The question is at which shear strain between [11-20] and [0001] the minimum direct gap of Si7SnC8 (P3m1) reaches 2.43 eV, within 0.01 eV. Calculations with LDA in SIESTA are used to answer it. Structural relaxation was carried out separately, with PBE, before the present calculations. It should be recorded that runs were possible at 0, +2.25, +4.5 and +6.75 % and at no other settings.

The first run, at +2.25 %, gave 2.52 eV. The value exceeds the target, and one run alone does not indicate the direction. A second run at +6.75 % gave 2.29 eV. The last two results, joined by a straight line, indicate roughly +4.0 %. At +4.5 %, the closest setting, the result was 2.43 eV. The target is thus met within the tolerance, and the search concludes.